At which strain along [100] under uniaxial stress does the volume per atom of BaMoO4 (I4_1/a) come to 16.44 Å³ within 0.01 Å³? This was determined from a series of PBEsol calculations performed with VASP. Runs are available at -3, -1.5, 0, +1.5 and +3 % and at no other settings.

The initial setting of 0 % results in 16.34 Å³. The value obtained so far is too low. Since stretching a crystal usually gives it more volume, the next run was made at +1.5 %, which gives 16.39 Å³. From the last two runs, a linear estimate puts the target at approximately +3.0 %. At +3 %, the closest available setting, the value is 16.44 Å³. This lies within the tolerance, and the search ends here.

For completeness, the calculations are collected in the following table in chronological order.

```
strain (%)  volume per atom (Å³)
0                          16.34
1.5                        16.39
3                          16.44
```